At which biaxial strain in the (110) plane does the density of Ti (fcc) come to 4.27 g/cm³, within 0.01 g/cm³? I answered this with GFN1-xTB calculations in tblite. The settings are limited to -3, -1.5, 0, +1.5 and +3 %, so any run has to use one of them.

The first run, at 0 %, gave 4.34 g/cm³. At this point the result was too high. It is known that stretching a crystal usually lowers its density, and that told me which side to search on. The next setting was +3 %, with a result of 4.20 g/cm³. Following a straight line through the last two runs leads to about +1.5 %. The nearest available setting, +1.5 %, gave 4.27 g/cm³. This run meets the target. The answer is +1.5 %, with 4.27 g/cm³, found in three runs.

All runs mentioned so far are listed below in the order in which they were run.

| strain (%) | density (g/cm³) |
|---|---|
| 0 | 4.34 |
| 3 | 4.20 |
| 1.5 | 4.27 |